## Adjusting pressure to reach a target volume per atom in AlB2As3 (P-6m2)

Goal: find the pressure at which the volume per atom of AlB2As3 (P-6m2) equals 17.19 Å³ to within 0.10 Å³. Method: PBE+D3(BJ) calculations in VASP. The available settings are 0, 2, 4, 6 and 8 GPa. Values between them cannot be run.

The first run, at 0 GPa, gives 17.55 Å³.

At this point the result is too high. It is known that pressure lowers the volume per atom. Applying this, the next setting is 2 GPa, and the run gives 16.85 Å³. No available setting meets the tolerance. The settings 0 GPa and 2 GPa are neighbours, and the target of 17.19 Å³ falls between their results. Of these, 2 GPa comes closest, with 16.85 Å³. Linear interpolation between them places the target at about 1.0 GPa.